This part concerns AlGa2As2N (I-4m2). Using PET-OMAD-S+D3(BJ) calculations in UPET, I search for the biaxial strain in the (001) plane at which its density is 5.06 g/cm³, give or take 0.01 g/cm³. My runs are restricted to -1, 0, +1 and +2 %.

I started at 0 %, which gives 5.11 g/cm³. The value so far was too high. Since stretching a crystal usually lowers its density, I moved to +2 %, on the side this points to, and obtained 5.01 g/cm³. The linear estimate from the last two runs is about +1.0 %. At +1 %, the nearest setting I can use, the result is 5.06 g/cm³. This is within the tolerance, so I stopped the search after three runs.